At what pressure does the effective electron mass of H4C4NO (C2/c) reach 1.76 mₑ, within 0.04 mₑ? Calculations with r2SCAN+D3(BJ) in the unnamed plane-wave code were used to find out. Calculations are available only at the following settings: 0, 1.5, 3 and 4.5 GPa.

A first calculation at 0 GPa yields 2.20 mₑ. The first run sat at one end of the available settings and its value came out too high. That leaves only the settings on one side, so the next run uses 3 GPa, which gives 1.53 mₑ. A straight-line estimate through the last two runs lands at about 2.0 GPa. Since 1.5 GPa is the nearest available setting, that was run next, giving 1.74 mₑ. This is within the tolerance of the target, so the search stops here after three runs.